For Ti3Co3Si2Ge (P-6), the question was at which strain along [1-100] under uniaxial stress its volume per atom would equal 12.65 Å³, to within 0.01 Å³. Runs with LDA in SIESTA were made to answer it. The calculations were restricted to the settings -2.4, -1.2, 0, +1.2 and +2.4 %, and no other values were accessible.

The search began at 0 %, which gave 12.54 Å³. Because stretching a crystal usually gives it more volume, and the value obtained so far was too low, the appropriate next setting was +1.2 %. It gave 12.60 Å³.

A linear estimate from the last two runs put the target at about +2.2 %, so the next run was made at the nearest available setting, +2.4 %. It gave 12.66 Å³. Since this fell within the tolerance, the search stopped after three runs.

For reference, the runs were gathered in the following table in chronological order.

```json
[
  {"strain (%)": 0, "volume per atom (Å³)": 12.54},
  {"strain (%)": 1.2, "volume per atom (Å³)": 12.60},
  {"strain (%)": 2.4, "volume per atom (Å³)": 12.66}
]
```